The task is to determine the biaxial strain in the (110) plane that brings the volume per atom of SrTaO3 (cubic perovskite) to 13.310 Å³ ± 0.030 Å³, by calculations with r2SCAN+SOC in the unnamed plane-wave code. Only the settings 0, +1.5, +3 and +4.5 % can be computed.

Starting at 0 %, the calculation returns 13.106 Å³.

So far the result is too low. It is known that stretching a crystal usually gives it more volume. The search therefore moves to +1.5 %, which gives 13.311 Å³. This meets the tolerance. The search is complete.